**Screening of crystals of space group I4/m for a target value of minimum direct gap**

This search concerns 15 crystals of space group I4/m, of which one with a minimum direct gap within 0.1 eV of 0.6 eV is to be found. Each candidate is evaluated separately in the unnamed code with PBEsol. For each candidate, the formation energy has been obtained in earlier calculations. These values are listed here.

| candidate | formation energy (eV/atom) |
|---|---|
| Sc4AlN5 | -1.8503 |
| Sc4GaN5 | -1.6427 |
| Sc4InN5 | -1.5937 |
| Sr2TaGaO6 | -2.8613 |
| Ba2AgSbO6 | -1.7814 |
| Ca2ZrTiO6 | -3.2670 |
| Ba4PbO5 | -2.2951 |
| Sr2GaSbO6 | -2.3069 |
| Sr5TeSe4 | -1.9967 |
| Sr2HfSnO6 | -2.8796 |
| Ca2ZnWO6 | -2.4997 |
| Ba4MgO5 | -2.4617 |
| Ba2ZrPbO6 | -2.5902 |
| TaPb2BiO6 | -1.7427 |
| ThIn4C4 | 0.7199 |

Among crystals of space group I4/m, a higher formation energy has mostly been found together with a smaller minimum direct gap in earlier results, and the search is guided accordingly. The search begins with Ba2ZrPbO6, giving 2.2 eV. To bring the value down, the search moved to a higher formation energy: Sc4InN5, with -1.5937 eV/atom, gave 1.5 eV. Since the value was above the target, ThIn4C4 was tried next, with a higher formation energy of 0.7199 eV/atom. The result was 0.6 eV. The target of 0.6 eV is thereby met within the tolerance, and this crystal is identified as the one sought.